Search among 13 crystals that contain arsenic for a volume per atom of 13.100 Å³, within 0.700 Å³. Each volume per atom is calculated separately, with PBE in VASP.

For each candidate the mean atomic mass is available in advance:

| candidate | structure | mean atomic mass (u) |
|---|---|---|
| Al8Sb3As3P2 | P3m1 | 54.2 |
| GaIn3As4 | Pm | 89.2 |
| Rb2Mn3GeAs4 | C222 | 70.8 |
| KAsO3 | Fd-3m | 32.4 |
| Sb2AsN | P-4m2 | 83.1 |
| Ga3AsN2 | Imm2 | 52.0 |
| Al3GaBAs5 | R3m | 53.6 |
| CdAs | wurtzite | 93.7 |
| In6As | R-3m | 109.1 |
| Al2In3Sb3As2 | R3m | 91.4 |
| MnFeAs | P4/nmm | 61.9 |
| MgSnAs2 | I-42d | 73.2 |
| Ga6AsP5 | P3m1 | 54.0 |

Earlier data on crystals that contain arsenic help here. Those with a higher mean atomic mass tend to have a larger volume per atom. So the mean atomic mass points to the next candidate.

For MgSnAs2, the first candidate, the calculation gives 28.581 Å³.

The last result is too high. So a crystal with a lower mean atomic mass is next: KAsO3, with 32.4 u. It gives 12.693 Å³.

This crystal matches the target 13.100 Å³. The search stops after two runs.